We want the maximum zone-centre phonon frequency without LO shift of LaAlO3 (cubic perovskite) to come to 735 cm⁻¹, within 3 cm⁻¹, and ask which biaxial strain in the (001) plane achieves this. The answer comes from LDA calculations in GPAW 26.7.0. We can carry out runs at 0, +0.75, +1.5 and +2.25 % and at no other settings.

At 0 %, the starting point, the result is 702 cm⁻¹. An extreme setting was used first, and it produced a value below what we want. The search can only go one way from there. The next run, with +0.75 %, gives 719 cm⁻¹. By a straight-line estimate from the two latest runs, we need about +1.46 %. The closest setting is +1.5 %, which gives 737 cm⁻¹. This result lies within the tolerance, which completes the search.